Here is the question. Which of these 10 crystals that contain aluminium has a mean nearest-neighbour distance of 2.488 Å, within 0.040 Å? We calculate the mean nearest-neighbour distance one candidate at a time, with PBE+D3(BJ) in CP2K 2026.2. One thing is known in advance: the mean atomic mass. This table gives it for each candidate.

```
candidate   structure  mean atomic mass (u)
AlB4P5             Cm                 22.51
NaAlGa         P4/nmm                 39.90
AlIn4As2P3         Cm                 72.90
AlGaPN           Pmm2                 35.42
GaAlP2           P3m1                 39.66
AlGaInAs3          Cm                 72.72
Al4As3P            Cm                 45.46
AlB5P3N3           C2                 18.00
AlB5PN5            Cm                 15.17
Al3As2P         I-4m2                 43.63
```

Here is a rule of thumb for crystals that contain aluminium. When the mean atomic mass is higher, the mean nearest-neighbour distance is mostly larger, too. Earlier results support this, and we use it to choose. First up is AlB5P3N3, which gives 1.606 Å. The value is below the target. Next comes a crystal with a higher mean atomic mass: AlGaInAs3, at 72.72 u. Its result is 2.487 Å. This is close enough to 2.488 Å. So this crystal is the one we wanted.